The lattice parameter c of CaHfN2 (R-3m) as a function of share of Hf replaced by Zr

The question is this. At which share of Hf replaced by Zr does the lattice parameter c of CaHfN2 (R-3m) reach 16.660 Å, within 0.002 Å? We answer it with calculations using SOGGA in VASP 6.6.1. The choice is restricted. Runs are possible at 0, 33.3, 66.7 and 100 %, and not at values in between.

At 33.3 %, the starting point, the value comes out as 16.631 Å.

The result is too low, but one point alone does not show the direction. A second run at 100 % gives 16.660 Å. This is within the tolerance of the target, so the search ends after two runs.